Here is a search problem. Which of these 13 crystals that contain carbon has a density of 12.3 g/cm³ to within 0.3 g/cm³? We answer it with MACE at the MACE-MPA-0 level, one candidate after another. The table below gives the mean atomic mass of each candidate, which is known beforehand.

```
candidate          mean atomic mass (u)
Ti2CN (Pmm2)                         30
Al6C3N2 (R-3m)                       21
Nb2GaC (P6_3/mmc)                    67
YFeBC (P4mm)                         42
NbMoSiC (P3m1)                       57
TiC (rock salt)                      30
Ti7NbC4 (R3m)                        40
NbW2CN2 (Pm)                         83
TaSi2SnC2 (Imm2)                     63
SiSn3C4 (P-43m)                      54
ZrWC2 (P3m1)                         75
TiSi2SnC2 (Imm2)                     41
TiTa2C3 (P-3m1)                      74
```

To choose the next candidate, we use a trend from earlier results for crystals that contain carbon: where the mean atomic mass is higher, the density is mostly higher too. Our first calculation is for ZrWC2, and it gives a density of 8.8 g/cm³. This is too low, so a crystal with a higher mean atomic mass is chosen next: NbW2CN2, with a mean atomic mass of 83 u. It gives 12.4 g/cm³. This crystal meets the target, and we have found it after two runs.